Using FLEUR MaX-R8.1 with LDA, we screen 8 crystals of space group P4/nmm one by one for a net spin moment per atom of 0.65 μB within 0.04 μB. All crystal structures had been relaxed with PBEsol prior to these calculations.

Earlier calculations give the density of states near the Fermi level of each candidate:

| candidate | DOS within 0.2 eV of the Fermi level (states/eV per atom) |
|---|---|
| RbMnBi | 0.816 |
| SmRuSi | 4.457 |
| AlCo | 1.073 |
| MnAlPb | 0.684 |
| RbMnSb | 0.784 |
| MnAlSn | 0.697 |
| CaMnBi2 | 0.726 |
| LaMnPS | 0.666 |

Earlier results for crystals of space group P4/nmm show that a higher density of states near the Fermi level mostly goes with a larger net spin moment per atom, which guides the choice. We start with RbMnSb, whose net spin moment per atom comes out as 1.32 μB. To lower the result, the next candidate has a lower density of states near the Fermi level: MnAlPb at 0.684 states/eV per atom, yielding 0.65 μB. The search stops here: this is the crystal sought.